The goal here is to find, among 9 crystals that contain lead, a crystal with a mean nearest-neighbour distance of 2.98 Å, within 0.04 Å. Each candidate is calculated separately with r2SCAN in VASP. Here are the candidates with their mean atomic mass, which is known in advance.

| candidate | mean atomic mass (u) |
|---|---|
| NaPb2BiO6 (P4mm) | 74 |
| Pb4Te3Se (P4/mmm) | 161 |
| ScTaPb2O6 (C2/m) | 74 |
| SrPbO2 (P4/mmm) | 82 |
| SnPb5Te6 (C2/m) | 160 |
| CdSnPbSe3 (P3m1) | 113 |
| Cs2MgPbBr6 (P4/mmm) | 98 |
| LuPb2AsO6 (P4/mmm) | 76 |
| LiSiPb (P6_3/mmc) | 81 |

We can narrow the search with a trend seen in earlier results for crystals that contain lead: those with a higher mean atomic mass mostly also have a larger mean nearest-neighbour distance. First, we calculate Pb4Te3Se. The result is 3.18 Å. Too high. The next choice is SnPb5Te6, with a lower mean atomic mass of 160 u, and it yields 3.23 Å. For SnPb5Te6, the value moved away from the target, contrary to the rule of thumb. This shows that the mean atomic mass does not decide everything, and we continue. Since the result is above the target, we look for a lower mean atomic mass. CdSnPbSe3, at 113 u, gives 2.95 Å. Since this is close enough to 2.98 Å, we have found the crystal and stop here after three runs.